The task is to find the share of K replaced by Cs at which K4Ag2BiSb (Amm2) has a mean nearest-neighbour distance of 3.1604 Å, to within 0.0070 Å. I use PET-MAD-S 1.6 in UPET 0.3.1 for the runs. The workflow only runs at a fixed set of settings, so I can choose among 0, 25, 50, 75 and 100 % and no other values.

My first run is at 75 % and gives 3.2656 Å.

That is too high, and one run does not tell me which way to go, so I make a second run at 100 %. It gives 3.2977 Å.

Since the result moved away from the target, I go the other way, to 25 %, and get 3.1982 Å.

That moved toward the target without reaching it. I continue in the same direction to 0 % and get 3.1630 Å.

The search is complete after four runs, as the result falls within the tolerance.